# Which of the crystals that contain carbon has the bulk modulus we want

Which of these 12 crystals that contain carbon has a bulk modulus of 237.1 GPa, within 10.0 GPa? We find out by calculating bulk modulus for one candidate after another with SevenNet-0 in SevenNet. Earlier calculations give us the volume per atom for each candidate, listed here:

| candidate | volume per atom (Å³) |
|---|---|
| NaAuC2N2 (R-3) | 18.6 |
| Ti4MoCN4 (Imm2) | 9.8 |
| Hf3WC4 (R-3m) | 12.0 |
| Hf4C3O (R-3m) | 12.4 |
| TaNbCN (P-6m2) | 11.4 |
| ZrTiC2 (P4/mmm) | 11.8 |
| TaC (WC type) | 11.6 |
| NbSiC2 (Cm) | 11.6 |
| Hf6C5 (C2/m) | 13.8 |
| Si5Ge8Sn6C (Pm) | 24.6 |
| Si5Ge3PbC3 (Cm) | 16.2 |
| NaLiMgC2O6 (R3) | 10.6 |

Looking at earlier results for crystals that contain carbon, we see that a larger volume per atom usually comes with a lower bulk modulus. That tells us where to look. We start with Ti4MoCN4, and its bulk modulus comes out at 279.0 GPa. Since the result is above the target, we pick TaC with its larger volume per atom of 11.6 Å³. That gives 278.4 GPa. Too high. Next is Hf4C3O, whose volume per atom is larger at 12.4 Å³, and it gives 226.2 GPa. Too low. Next is Hf3WC4, whose volume per atom is smaller at 12.0 Å³, and it gives 272.9 GPa. Think of it as a window on volume per atom, from 12.0 Å³ up to 12.4 Å³. The results so far, together with the rule behind the search, say the crystal for 237.1 GPa belongs in there. No candidate we still have untried is inside the window. Hf4C3O is the closest, with 226.2 GPa.